The question addressed was at which biaxial strain in its plane the electron affinity of SnSeS (single layer) attains 5.19 eV, within 0.01 eV. It was answered by PBE calculations performed with GPAW. The geometries used were obtained from a preceding relaxation with PBEsol. Only the settings 0, +1, +2 and +3 % can be used for the runs.

A first calculation was made at 0 %, yielding 5.08 eV. A value below the target was obtained in the first run, which used a setting at one end of the range. The search is therefore continued on the one remaining side, with +1 %. The result is 5.12 eV. A straight line through the last two runs reaches the target at about +2.8 %. The nearest available setting, +3 %, was used next and gave 5.19 eV. This lies within the tolerance, and the search is ended.